Crystals that contain aluminium with a prescribed band gap

Among 13 crystals that contain aluminium, one with a band gap of 3.1 eV, within 0.1 eV, is sought. Candidates are calculated one at a time with LDA in Quantum ESPRESSO 7.5. The crystal structures had been relaxed beforehand with PBE. Each candidate's mean atomic mass, known beforehand, is given below.

```
candidate	structure	mean atomic mass (u)
NbAl	WC type	60
AlPO4	P3_121	20
AlCoCu	half-Heusler	50
Al4AsP3	Amm2	34
SrZrAl6O12	C2	27
AlInO3	R-3c	38
AlGaIn2Sb4	R3m	102
Mg2AlGaIn2O8	Pm	36
GaAlAs2	P3m1	62
AlInAsP	P3m1	62
Al3In2BN6	P3m1	34
Ti4Al4NiCu3	Pm	46
Al4SbAsP2	R3m	46
```

Among crystals that contain aluminium, a higher mean atomic mass has mostly come with a smaller band gap in earlier results, which guides the selection.

Starting with AlPO4, the result is 5.4 eV.

Since the result is too high, AlCoCu is taken next, with its higher mean atomic mass of 50 u. It gives 0.0 eV.

This result is too low, so a crystal with a lower mean atomic mass is taken next: SrZrAl6O12, with a mean atomic mass of 27 u. It gives 3.1 eV.

The search ends with SrZrAl6O12, whose value of 3.1 eV meets the target, after three runs.